Calculations with MACE-MPA-0 in MACE are used to find which of 11 crystals that contain arsenic reaches a volume per atom of 12.61 Å³, within 0.50 Å³. We go through the candidates one by one.

We start from what is known. The following table lists the mean atomic mass of each candidate.

```
candidate   structure  mean atomic mass (u)
GaBAs2          F-43m                 57.59
Li2TaAsO6         R-3                 36.57
Al4Sb2AsP          Cm                 57.17
Ga3AlAs4         Amm2                 66.98
CeGaNi2As        I4mm                 80.43
Al7As3P4          R3m                 38.40
KFeNiAs2        I-4m2                 60.70
Ga3InSb3As       Amm2                 95.52
BaCaPd4As4     I4/mmm                 90.28
Zn4As2Se        P-6m2                 70.05
B3AsP2             Cm                 28.22
```

Among crystals that contain arsenic, a higher mean atomic mass has mostly gone with a larger volume per atom in earlier results. This helps us decide which candidate to try.

First in line is Al4Sb2AsP. The calculated volume per atom is 25.47 Å³. We are above the target, so the next crystal should have a lower mean atomic mass. B3AsP2 fits, with 28.22 u, and gives 12.49 Å³. We are now within the tolerance, so this is the crystal the search was meant to find.